### Tuning the mean nearest-neighbour distance of BN (P-6m2) by biaxial strain in the (0001) plane

Aim: the biaxial strain in the (0001) plane that brings the mean nearest-neighbour distance of BN (P-6m2) to 1.402 Å, within 0.002 Å. Method: LDA in CP2K. My calculations are restricted to the settings -2.4, -1.6, -0.8 and 0 %, so I cannot evaluate any value in between.

At 0 %, the first calculation yields 1.438 Å.

The result so far is too high. Since stretching a crystal usually moves its atoms apart, I move to -1.6 %, which gives 1.415 Å.

I estimate the target at about -2.50 % with a straight line through the previous two runs. Running at -2.4 %, the nearest setting, I obtain 1.403 Å.

This is within the tolerance, so I stop here.